The task is to find, among 10 crystals of space group R-3m, one whose density of states near the Fermi level is 0.61 states/eV per atom to within 0.03 states/eV per atom. Each candidate is calculated in turn with r2SCAN+rVV10 in VASP. Keep in mind that the structures were not relaxed with the same method: the relaxation was done with r2SCAN+D3(BJ). We do know one thing in advance: the mean atomic mass of each candidate, listed below.

| candidate | mean atomic mass (u) |
|---|---|
| Al2GeTe4 | 91.0 |
| Sc2GeTe4 | 96.1 |
| ZrTe2 | 115.5 |
| In2Te3 | 122.5 |
| YCl | 62.2 |
| TaSe2 | 113.0 |
| Bi3Se4 | 134.7 |
| CuO2 | 31.8 |
| Ga2GeTe4 | 103.2 |
| Ti2PTe2 | 76.4 |

For crystals of space group R-3m, earlier results give a useful rule: the mean atomic mass and the density of states near the Fermi level mostly move in opposite directions, so a higher mean atomic mass points to a lower density of states near the Fermi level. We let this guide the search.

The search starts at In2Te3, and the density of states near the Fermi level we obtain is 0.23 states/eV per atom. Too low. We therefore choose Sc2GeTe4, with a lower mean atomic mass of 96.1 u, and obtain 0.74 states/eV per atom. Drawing a straight line through the two latest results, we expect the target at a mean atomic mass of about 102.8 u. We take Ga2GeTe4, at 103.2 u, and obtain 0.41 states/eV per atom. After three runs, the search ends without a match. The results so far, together with the rule that guided the search, place the wanted crystal at a mean atomic mass between 96.1 u and 103.2 u, but none of the untried candidates falls in that range. The closest result was that of Sc2GeTe4, at 0.74 states/eV per atom.